This search looks for the pressure that brings the density of HfPtSe4 (P2/m) to 9.547 g/cm³ within 0.060 g/cm³, using GPAW with PBE+D3(BJ). Only the following settings are available for runs: 0, 2, 4, 6 and 8 GPa.

The first run, at 0 GPa, gives 8.519 g/cm³. We know that pressure raises the density. With the current value too low, the workflow steps to 2 GPa and obtains 8.944 g/cm³.

From the last two runs, a linear estimate lands at about 4.8 GPa. The closest setting we have is 4 GPa. There the value is 9.258 g/cm³. A straight line through the last two runs reaches the target at about 5.8 GPa. The nearest available setting is 6 GPa, which gives 9.527 g/cm³. That is close enough to 9.547 g/cm³, and the search ends after four runs.